# Screening crystals of space group Imm2 for a target formation energy

The aim is to find, among 11 crystals of space group Imm2, a crystal whose formation energy is -0.863 eV/atom, to within 0.070 eV/atom. Candidates are calculated one after the other using PBE in VASP. Earlier calculations already give the mean nearest-neighbour distance for every candidate, as listed here.

| candidate | mean nearest-neighbour distance (Å) |
|---|---|
| Al4W4Bi3Sb | 2.7848 |
| ZrHfNb2WN5 | 2.1933 |
| MnGe3Se2S2 | 2.6200 |
| Ge2Pb5C3 | 2.4125 |
| GeSb2Te2Se2 | 2.7315 |
| Zn6CdO7 | 2.0175 |
| NaLaZr2O6 | 2.1592 |
| ZnCd2TeSe2 | 2.6361 |
| GaIn2As3 | 2.5565 |
| In7Sb3As3P | 2.7203 |
| Ga3In2As3N2 | 2.3202 |

Among crystals of space group Imm2, a larger mean nearest-neighbour distance has mostly gone with a higher formation energy in earlier results. That is a useful guide for picking the next candidate. The first candidate is Ge2Pb5C3, and its formation energy comes out as 1.044 eV/atom. To bring the value down, a crystal with a smaller mean nearest-neighbour distance is needed. NaLaZr2O6, with a mean nearest-neighbour distance of 2.1592 Å, gives -3.205 eV/atom. A linear estimate from the last two results points to a mean nearest-neighbour distance of about 2.2988 Å. Ga3In2As3N2, at 2.3202 Å, is the nearest of those left, and its result is -0.044 eV/atom. Drawing a straight line through the two latest results, the target should lie near a mean nearest-neighbour distance of 2.2785 Å. The closest remaining candidate is ZrHfNb2WN5 (2.1933 Å), which yields -1.082 eV/atom. After four runs, the search ends without a match. The results so far and the rule that guided the search point to a mean nearest-neighbour distance between 2.1933 Å and 2.3202 Å, but none of the untried candidates falls in that range. The closest result was that of ZrHfNb2WN5, at -1.082 eV/atom.